The question here is at which share of Se replaced by S the lattice parameter a of MoSe2 (single layer) reaches 3.2025 Å, to within 0.0070 Å. We answer it with PET-OMat-S calculations in UPET. Only the settings 0, 33.3, 66.7, 83.3 and 100 % are available for runs.

The search begins with a run at 66.7 %, giving 3.2244 Å. This is above the target. With only one point, the direction is not yet clear, so we try 83.3 % next, which gives 3.2027 Å. This meets the target of 3.2025 Å within the tolerance, so no further runs are needed.